Using HSEsol in VASP 6.6.1, we calculate the minimum direct gap of one candidate at a time, looking among 9 crystals that contain gallium for one that gives 1.82 eV within 0.20 eV. The structures used here were relaxed beforehand with PBEsol, another method. For every candidate, the mean atomic mass is already known. The table lists it.

\begin{tabular}{lrr}
\hline
candidate & structure & mean atomic mass (u) \\
\hline
Al2GaSbAs2 & P3m1 & 66 \\
Al2GaSbN4 & Pm & 38 \\
GaInSb2 & R3m & 107 \\
Sc2AlGaN4 & Cm & 30 \\
AlGa3SbP3 & R3m & 56 \\
GaInBP3 & P3m1 & 48 \\
Sc3Zn2GaO8 & R-3m & 33 \\
ScGaN2 & P-4m2 & 36 \\
AlGaO3 & R-3 & 29 \\
\hline
\end{tabular}

Earlier results tell us something helpful about crystals that contain gallium: those with a higher mean atomic mass mostly have a smaller minimum direct gap. We let this guide the search. First up is AlGaO3, for which we obtain 6.03 eV. To bring the value down toward the target, we try Al2GaSbAs2, with a higher mean atomic mass of 66 u. The result is 0.58 eV. A linear estimate from the last two results suggests a mean atomic mass of about 58 u. Among the crystals still left, AlGa3SbP3 is nearest, at 56 u. Its result is 1.09 eV. If the mean atomic mass and the result were linked by a straight line, the target would sit at about 42 u. We choose Al2GaSbN4, whose mean atomic mass of 38 u is closest, and get 1.94 eV. This is within the tolerance of the target, so this crystal is the one we were looking for.